I wanted to find out which of 16 films with (110) faces had an ionisation energy of 5.293 eV, within 0.200 eV. The candidates were calculated one at a time with PBE0@PBE in GPAW 26.7.0. For the geometry, structures that had previously been relaxed with PBE were used. The following table gives the band gap of the candidates, which had been calculated earlier.

\begin{tabular}{lrrr}
\hline
candidate & crystal structure & film & band gap (eV) \\
\hline
CdTe(110) & zinc blende & 14.0 Å & 2.47 \\
Pb5TeS4(110) & C2/m & 8.2 Å & 2.41 \\
SiGeO4(110) & C222\_1 & 15.2 Å & 6.59 \\
Pb6Te2SeS3(110) & P2/m & 3.8 Å & 1.68 \\
CdS(110) & zinc blende & 18.8 Å & 2.86 \\
NaCl(110) & rock salt & 18.1 Å & 6.38 \\
B7As2P5(110) & – & 11 Å, As at the surface & 1.79 \\
InAs(110) & – & 13 Å, As at the surface & 1.47 \\
Cd2As2O7(110) & C2/m & 11.1 Å & 4.30 \\
CsKSnCl6(110) & F-43m & 3.7 Å & 5.12 \\
SiGe(110) & zinc blende & 11.9 Å, H-capped & 2.33 \\
GaN(110) & zinc blende & 9.6 Å & 3.31 \\
ZnTe(110) & zinc blende & 6.6 Å & 3.15 \\
Zn3SO2(110) & Cmc2\_1 & 15.5 Å & 3.67 \\
TaAlO4(110) & C2/m & 10.9 Å & 6.39 \\
SnS(110) & Pnma & 3.8 Å & 2.26 \\
\hline
\end{tabular}

The choice was guided by earlier results for films with (110) faces, in which a larger band gap was mostly found together with a higher ionisation energy.

I started with ZnTe(110), which gave 6.173 eV.

To bring the value down, a candidate with a smaller band gap was needed. The choice was SiGe(110), at 2.33 eV, and its result was 5.216 eV.

This matched the target of 5.293 eV, and the search was stopped.